A search among zinc vacancies for a given defect formation energy

This search goes through 11 zinc vacancies to find one with a defect formation energy of 1.8 eV within 0.2 eV. The calculations use PBEsol in Quantum ESPRESSO, one crystal at a time.

Earlier calculations provide the outward shift of the neighbours for every candidate, as summarised below.

\begin{tabular}{lrrr}
\hline
candidate & crystal structure & defect & mean outward shift of neighbours (Å) \\
\hline
MgZn5O6 & R3 & Zn vacancy (site 3 of 3), cell of 23 atoms & 0.3 \\
MgZn3O4 & Pm-3m & Zn vacancy, cell of 31 atoms & 0.1 \\
HfZn2 & cubic Laves & Zn vacancy, cell of 23 atoms & -0.1 \\
ZrZn2 & cubic Laves & Zn vacancy, cell of 23 atoms & -0.1 \\
ZnO & rock salt & Zn vacancy, cell of 31 atoms & 0.1 \\
ZnS & R3m & Zn vacancy (site 5 of 5), cell of 39 atoms & -0.1 \\
Zn2SeS & P3m1 & Zn vacancy (site 1 of 6), cell of 35 atoms & -0.2 \\
ScZnInO4 & R3m & Zn vacancy, cell of 27 atoms & 0.2 \\
ZnPbO2 & P4/nmm & Zn vacancy, cell of 31 atoms & 0.1 \\
Zn2Al3GaO8 & R-3m & Zn vacancy, cell of 27 atoms & 0.1 \\
NbZn3 & Cu3Au type & Zn vacancy, cell of 31 atoms & 0.0 \\
\hline
\end{tabular}

Among zinc vacancies, a larger outward shift of the neighbours has mostly gone together with a higher defect formation energy in earlier results. The search uses this as a guide.

The search begins with the Zn vacancy in MgZn3O4. Its calculated defect formation energy is 3.8 eV. This is too high, so a crystal with a smaller outward shift of the neighbours is next: the Zn vacancy in HfZn2, whose outward shift of the neighbours is -0.1 Å. It gives 1.8 eV. This crystal therefore meets the requirement, which completes the search.